We want the density of states near the Fermi level of AuPt (R-3m) at 0.489 states/eV per atom, within 0.006 states/eV per atom. Calculations with r2SCAN in the unnamed plane-wave code tell us which biaxial strain in the (0001) plane achieves this. The calculations start from crystal structures that PBEsol has already relaxed. The answer has to come from a fixed set of settings, because runs are possible only at -1.6, -0.8, 0, +0.8 and +1.6 %.

A first calculation at 0 % gives 0.519 states/eV per atom. That is too high, and one run does not show which way to go, so we try +1.6 %. It gives 0.582 states/eV per atom.

If we draw a straight line through the last two results, it hits the target near −0.76 %. At −0.8 %, the nearest setting, we obtain 0.488 states/eV per atom. That value lies close enough to the target, 0.489 states/eV per atom, and we stop after three runs.